The target is a shortest interatomic distance of 2.762 Å for TiAl (P4/mmm), with a tolerance of 0.003 Å. The setting varied is the biaxial strain in the plane normal to [001]. Each run uses PBE in the unnamed code. Calculations are available only at -2.15, -1.06, -0.82 and 0 %.

The search starts at 0 %. The result is 2.824 Å. A result that is too high calls for a change of setting. The change is chosen because stretching a crystal usually moves its atoms apart. -1.06 % is taken next. It yields 2.794 Å.

A straight line through the last two runs reaches the target at about -2.19 %. The nearest available setting is -2.15 %. It gives 2.763 Å. The tolerance is met. The search took three runs in total.